Which of the crystals that contain potassium meets a set Debye temperature

The goal is a Debye temperature of 267 K, within 10 K, among 13 crystals that contain potassium. Each candidate is calculated in turn, using PBEsol in VASP.

For each candidate, the volume per atom from earlier calculations is as follows.

| candidate | structure | volume per atom (Å³) |
|---|---|---|
| KPTeH2O3 | Cm | 16.3 |
| K3AuO | Pm-3m | 28.2 |
| K2CaMgF6 | Fm-3m | 14.7 |
| K4Cl3F | Pm-3m | 28.3 |
| K2PtCl4 | P4/mmm | 28.5 |
| KAgO2 | P2_1/c | 15.0 |
| K2HCl | P4/mmm | 27.8 |
| K2GaAgF6 | Fm-3m | 15.4 |
| KAuF4 | I4/mcm | 17.2 |
| KMnSb | P4/nmm | 27.6 |
| K4Li4Te3S | I4mm | 27.3 |
| KI | CsCl type | 37.9 |
| KLaSn2O6 | P4/mmm | 13.4 |

For crystals that contain potassium, earlier results mostly pair a larger volume per atom with a lower Debye temperature. Candidates are picked with this in mind.

We start with KAgO2, which gives 321 K.

Too high. Moving to a larger volume per atom, we try KPTeH2O3 (16.3 Å³) and get 267 K.

Here the search ends, since this is the crystal that was looked for.